Cs2LiBiBr6 (Fm-3m): locating the strain along [111] under uniaxial stress that yields a chosen mean nearest-neighbour distance

This entry records a search for the strain along [111] under uniaxial stress at which Cs2LiBiBr6 (Fm-3m) has a mean nearest-neighbour distance of 2.9522 Å, to within 0.0004 Å. All runs use PBEsol in VASP 6.6.1. Only the settings -1, -0.5, 0, +0.5 and +1 % were available for the calculations.

The series began at 0 %, with a result of 2.9511 Å.

It is known that stretching a crystal usually moves its atoms apart. As the present value is too low, the search moved to +1 %, which gave 2.9535 Å.

According to a linear estimate based on the last two runs, the target lies at about +0.46 %. The nearest possible setting is +0.5 %, and it gave 2.9522 Å.

The result agrees with the target of 2.9522 Å within the tolerance, so no further runs are needed. The search took three runs.